At which pressure does RuSe2 (Pa-3) reach a shear modulus of 102.29 GPa, within 0.50 GPa? PET-OMAD-S calculations in UPET 0.3.1 answer this. Runs can be made at 0, 1.5, 3, 4.5 and 6 GPa only.

First, at 0 GPa, the result is 100.88 GPa.

With the extreme setting the value is too low, which leaves settings on one side only. 1.5 GPa comes next and gives 103.50 GPa.

The search ends without a match. The results for 0 GPa and 1.5 GPa enclose 102.29 GPa, yet both miss the tolerance, 1.5 GPa being closer with 103.50 GPa. A straight line gives about 0.8 GPa.